The goal is an effective electron mass of 1.719 mₑ, within 0.009 mₑ, for SnH20Se2C8Cl4 (P2_1/c), and the setting we vary is the pressure. All runs use rVV10 in the unnamed code. Only the settings 0, 0.5, 1 and 2 GPa are available for runs, so the search is limited to these.

The search begins at 0 GPa, where the value is 1.528 mₑ. The first run used the setting at the very end of the range, and its result came out too low. That leaves only the settings on one side of it, so the next run used 1 GPa, which gave 1.608 mₑ.

A straight line through the last two runs reaches the target at about 2.39 GPa. The nearest available setting is 2 GPa, and it gives 1.714 mₑ. The result is within the tolerance, which completes the search after three runs.